**Finding the biaxial strain in the (0001) plane at which KCu4As2 (R-3m) reaches a given density**

We wish to determine the biaxial strain in the (0001) plane for which KCu4As2 (R-3m) has a density of 5.539 g/cm³, allowing a tolerance of 0.020 g/cm³. Each trial is a calculation with PBE, carried out in VASP. Runs may be carried out at -1.5, 0, +1.5 and +3 %, and at no other settings.

A first calculation at -1.5 % gives a value of 5.796 g/cm³.

Because stretching a crystal usually lowers its density, a result that is too high tells us on which side of the current setting to look. The next run uses 0 % and yields 5.674 g/cm³.

From a linear estimate based on the last two runs, the target should be reached at about +1.7 %. The run at +1.5 %, the nearest possible setting, gives 5.552 g/cm³.

The result is within the tolerance, so the target of 5.539 g/cm³ is met and no further runs are needed.